## Search over share of S replaced by Cl for the lattice parameter a of MgZnCd2S4 (Pm)

For MgZnCd2S4 (Pm), the share of S replaced by Cl giving a lattice parameter a of 6.8761 Å, within 0.0300 Å, was sought. The runs used r2SCAN in VASP. Runs were available for 0, 6.25, 12.5 and 25 %, and only for these.

The search began at 0 %, which gave 6.6019 Å. The value from the first run was too low. That run had used an extreme setting, so all remaining settings lay on one side of it, and 6.25 % came next, giving 6.7001 Å. A straight line through the last two runs reached the target at about 17.5 %. The nearest available setting was 12.5 %, which gave 6.8561 Å. The search ended here, since the result was within the tolerance.

The table below lists each run described above, in chronological order.

| share replaced (%) | a (Å) |
|---|---|
| 0 | 6.6019 |
| 6.25 | 6.7001 |
| 12.5 | 6.8561 |